Target: an ionisation energy of 6.1 eV, within 0.1 eV, among 10 films with (110) faces that contain selenium. Candidates are computed one by one using PBEsol in GPAW. Below are the mean nearest-neighbour distances of the candidates, as found in earlier calculations.

```
candidate          crystal structure                    film  mean nearest-neighbour distance (Å)
SnSe(110)                  rock salt                   8.4 Å                                2.762
GeSe2(110)                     I-42d                  10.2 Å                                2.316
LiGaSe2(110)                   I-42d                   6.2 Å                                2.389
Ti3Sn3Se2S10(110)                  –  8 Å, Se at the surface                                2.403
Sn2SeS3(110)                    Imm2                  15.7 Å                                2.562
Zn5Se3S2(110)                      –  10 Å, S at the surface                                2.344
ZnSe(110)                zinc blende                  13.9 Å                                2.410
CdSe(110)                          –  9 Å, Se at the surface                                2.584
Hg2TeSe(110)                  Pmc2_1                   7.8 Å                                2.644
Na2Se3(110)                   Cmc2_1                  17.3 Å                                2.652
```

Among films with (110) faces that contain selenium, a larger mean nearest-neighbour distance has mostly gone with a lower ionisation energy in earlier results. The choice follows this. The first candidate is ZnSe(110), with an ionisation energy of 5.7 eV. Since the value is too low, we pick GeSe2(110) with its smaller mean nearest-neighbour distance (2.316 Å) and obtain 6.1 eV. The target, 6.1 eV, is met within tolerance, so the search ends with this crystal after two runs.